Our question: among 10 films that contain germanium, which one has an ionisation energy of 3.46 eV, to within 0.03 eV? Each candidate is calculated separately with LDA in the unnamed plane-wave code. Before we start, it helps to look at the band gap of each candidate, which is known from earlier calculations.

| candidate | crystal structure | film | band gap (eV) |
|---|---|---|---|
| Si2Ge3C(100) | Imm2 | 3.6 Å | 0.813 |
| SiGe2C(11-20) | R3m | 3.5 Å | 0.712 |
| GeO2(0001) | P3_121 | 9.4 Å | 3.023 |
| SiGe3(11-20) | R3m | 11.8 Å, H-capped | 0.816 |
| Si3Ge2(001) | C2/m | 5.4 Å, H-capped | 1.958 |
| Si2Ge3Sn(11-20) | P3m1 | 6.0 Å, H-capped | 1.383 |
| SiGe(110) | zinc blende | 3.9 Å, H-capped | 2.078 |
| Si4Ge3C(010) | Cm | 3.7 Å | 0.721 |
| Mg4SiGe(101) | P4/mmm | 14.5 Å | 0.296 |
| Si3GeSnC3(11-20) | P3m1 | 6.7 Å | 0.376 |

Earlier results for films that contain germanium show that those with a larger band gap mostly have a higher ionisation energy. We can use this to guide our choice.

To begin, we take SiGe(110), which gives 5.09 eV. To bring the value down toward the target, we try Si2Ge3C(100), with a smaller band gap of 0.813 eV. The result is 5.20 eV. The result for Si2Ge3C(100) moved away from the target, against the rule of thumb. So the band gap is not all that counts, and we go on with the search. We are above the target, so we go to Mg4SiGe(101), whose band gap of 0.296 eV is smaller. This gives 3.44 eV. This lies within the tolerance, so the search ends with this crystal.